The goal is a longitudinal speed of sound of 3.492 km/s for K3AuGe4 (Pmmn), give or take 0.050 km/s. The question is what share of Ge replaced by Si gets there. We use PET-MAD-S 1.6 calculations in UPET to find out. Runs were possible at a fixed set of settings only. These were 37.5, 62.5, 75 and 100 %.

The first run is at 62.5 %. It gives 3.298 km/s. That is too low. One run does not show which way to go, so we try 37.5 %. It gives 3.204 km/s. This made things worse. A run on the other side, at 75 %, gives 3.355 km/s. We keep going the same way, to 100 %. That gives 3.611 km/s. The best the search can offer is 100 %, with 3.611 km/s. It is not within the tolerance. The target of 3.492 km/s lies between the results for the neighbouring settings 75 % and 100 %. On a straight line between those results, it would be reached at about 88 %.